The question addressed here is which strain along [001] under uniaxial stress gives ScInN2 (P4/mmm) a band gap of 0.965 eV, with a tolerance of 0.007 eV. The answer is obtained from r2SCAN calculations in the unnamed plane-wave code. Calculations are available only at the following settings: 0, +1, +2 and +3 %.

An initial calculation at 0 % yields 1.010 eV. At the extreme setting used first, the computed value is too high. The remaining settings lie on a single side, and +2 % is taken next. It gives 0.913 eV. The straight line through the two latest results crosses the target at about +0.9 %. Accordingly, the next run is made at +1 %, the closest available setting. It gives 0.962 eV. The deviation from 0.965 eV is within the tolerance. The search is therefore complete after three runs.